Our question concerns LiNbS2 (P6_3/mmc): which pressure yields a density of 4.75 g/cm³ within 0.02 g/cm³? We proceed by running PBEsol calculations in GPAW. Since calculations could be done at 0, 2, 4 and 8 GPa only, the question must be answered among these values.

The search opens with a run at 0 GPa, which gives 4.41 g/cm³. Because pressure raises the density and the current value is too low, the search moves to 2 GPa. The result there is 4.51 g/cm³. Fitting a straight line to the last two runs puts the target at about 6.8 GPa. We take 8 GPa, as close as we can get, and find 4.76 g/cm³. We have thus reached 4.75 g/cm³ within the tolerance, and the search finishes here.

Here, in the order they were made, are all the runs discussed above.

```
pressure (GPa)  density (g/cm³)
0                          4.41
2                          4.51
8                          4.76
```